The task is to pick from 10 crystals that contain gallium the one whose bulk modulus is 52.12 GPa, to within 5.00 GPa. Each candidate in turn is calculated with PET-OMat-S, using UPET 0.3.1.

We already know the volumes per atom from earlier calculations. They are:

```
candidate            volume per atom (Å³)
Al2Ga2SbAs2P (Aem2)                  24.4
GaPt2Sb (Pmn2_1)                     18.4
LiGaS2 (R-3m)                        16.8
Ga8SbAs2P5 (R3m)                     22.6
YGa2 (P6/mmm)                        21.1
Ga7Sb4P3 (R3m)                       26.0
AlGaCo2 (Heusler)                    11.8
VGaCo2 (Pm-3m)                       12.1
GaIn6SbAs6 (R3m)                     29.7
Ga2Cu3Ag (P3m1)                      14.5
```

Among crystals that contain gallium, those with a larger volume per atom mostly have a lower bulk modulus, according to earlier results. The search follows this.

First comes VGaCo2, with a result of 173.33 GPa. The value is too high. Next comes Ga7Sb4P3, whose volume per atom is larger, at 26.0 Å³. It gives 52.81 GPa. Ga7Sb4P3 meets the target with 52.81 GPa, after two runs.